Question: at which share of As replaced by P does the lattice parameter c of Al3SbAs2 (I-4m2) reach 17.0777 Å, within 0.0200 Å? Calculations with PBEsol in VASP are used to find out. Runs can be done only at 0, 25, 50, 75 and 100 %.

Beginning with 0 %, the value comes out at 17.5168 Å.

Too high on the first run, which already used an extreme setting. The remaining choices all lie on one side. Trying 25 %: 17.4030 Å.

The last two runs, joined by a straight line, put the target near 96 %. Next is 100 %, the nearest available, with 17.0754 Å.

That is within the tolerance of the target, so the search stops here.